This section seeks the biaxial strain in the (100) plane that brings the volume per atom of Li5VP2O9 (I4/mcm) to 10.31 Å³, within 0.01 Å³. The calculations are done with MACE-MPA-0 in MACE 0.3.16. Only the settings -0.5, 0, +0.5 and +1 % were available for the runs.

First, +1 % is tried, giving 10.53 Å³. It is known that stretching a crystal usually gives it more volume. With the present value too high, the next run therefore uses 0 %, which yields 10.38 Å³.

According to a linear estimate from the last two runs, the target lies near -0.47 %. The closest available setting, -0.5 %, gives 10.31 Å³. The tolerance is satisfied at this point, which concludes the search.